Task: find the strain along [0001] under uniaxial stress at which the refractive index at 589 nm of Mg4ZnHgAs4 (P3m1) reaches 4.235, within 0.007. Calculations use r2SCAN in VASP 6.6.1. No settings other than -4.5, -3, -1.5 and 0 % can be run.

Run 1 at 0 %: 4.294.

With −3 %, the next run gives 4.233. This follows from the first run, which used the outermost setting and returned a value that was too high, so only one side of the range was left to search.

The search ends here, since the result is close enough to the target. Total: two runs.